The question is which thickness of a film with (001) faces gives HfTa2C3 (Immm) a density of states near the Fermi level of 0.290 states/eV per atom, allowing 0.004 states/eV per atom. It is settled by PBE calculations in SIESTA 5.4.2. The data cover the settings 4.8, 9.6, 14.4 and 19.2 Å and no others.

The first run, at 4.8 Å, gives 0.665 states/eV per atom. Too high a value at the very first setting, which lies at one end of the range, leaves settings on one side only. Of these, 14.4 Å is tried next and gives 0.288 states/eV per atom. That result meets the target of 0.290 states/eV per atom within the tolerance, so no further runs are needed.